## Tuning the volume per atom of MgSnO2 (P4mm) through the pressure

In this example we search for a value of the pressure. At that value, the volume per atom of MgSnO2 (P4mm) should be 15.9 Å³, give or take 0.2 Å³. We use PBE+D3(BJ) in ABINIT for every run. Keep in mind that only a few settings are available. They are 0, 2, 4 and 8 GPa.

Our starting point is 0 GPa. There the calculation gives 17.2 Å³. The current value is too high. Here the physics helps, since pressure lowers the volume per atom. The next setting is therefore 4 GPa. It gives 15.1 Å³. A linear estimate from the last two runs points to about 2.5 GPa. We cannot use that exact value. The closest setting is 2 GPa, and it gives 15.9 Å³. This value lies within the tolerance. The search ends after three runs.

For reference, the following table collects all the runs in the order we made them.

| pressure (GPa) | volume per atom (Å³) |
|---|---|
| 0 | 17.2 |
| 4 | 15.1 |
| 2 | 15.9 |